**Finding the right biaxial strain in the (001) plane for a chosen in-plane stress in Ta6SiGe (Pm-3)**

For Ta6SiGe (Pm-3), the aim is an in-plane stress of -9.4 GPa, within 0.8 GPa. The question is what biaxial strain in the (001) plane gets there, and PBEsol calculations in VASP answer it. Here the choice is restricted: a run can be set up at -2, -1, +1 and +2 %, but nowhere else.

The first run, at +1 %, gives 3.8 GPa.
The result so far is too high, and physics points the way: more stretching needs more tensile stress. Moving accordingly to -2 % gives -8.9 GPa.
That meets the target within the tolerance, so no further runs are needed.